Finding the biaxial strain in the (111) plane that gives ScRu (CsCl type) a target mean nearest-neighbour distance

I wanted to find the biaxial strain in the (111) plane at which the mean nearest-neighbour distance of ScRu (CsCl type) reaches 2.745 Å, within 0.004 Å, using PBEsol calculations in VASP 6.6.1. Only the settings 0, +1, +2 and +3 % are open to me for calculations.

The first run, at +3 %, gave 2.663 Å. Because the first result was too low at the extreme setting, only one side of the range is left to search. I took +2 % next and obtained 2.689 Å.

A straight line through the last two runs reaches the target at about -0.2 %. The nearest available setting is 0 %, which gave 2.744 Å. The result lies within the tolerance of the target, so no further runs are needed.